Locating the biaxial strain in the (010) plane at which AlCu (P2_1/m) attains a given mean nearest-neighbour distance

The aim of this series is to determine at which biaxial strain in the (010) plane the mean nearest-neighbour distance of AlCu (P2_1/m) reaches 2.4958 Å, within 0.0030 Å. Calculations with PBEsol in VASP 6.6.1 are used to answer this. Runs are possible at -2, -1, 0, +1 and +2 % and at no other settings.

The initial run was made at 0 % and produced 2.5047 Å. Because stretching a crystal usually moves its atoms apart, a value that is too high indicates which side of the range to pursue. The run at -2 % was chosen on that basis and yields 2.4746 Å. A linear estimate from the last two results places the target at about -0.6 %. The run was made at -1 %, the closest setting available, and yielded 2.4898 Å. Although the target of 2.4958 Å lies between the results of the neighbouring settings -1 % and 0 %, neither result is within the tolerance, and the search concludes here. The closest is -1 %, with 2.4898 Å. A linear estimate between the two results puts the target near -0.6 %.

The table below gives the complete record of runs, arranged in the order in which they were made.

\begin{tabular}{lr}
\hline
strain (\%) & mean nearest-neighbour distance (Å) \\
\hline
0 & 2.5047 \\
-2 & 2.4746 \\
-1 & 2.4898 \\
\hline
\end{tabular}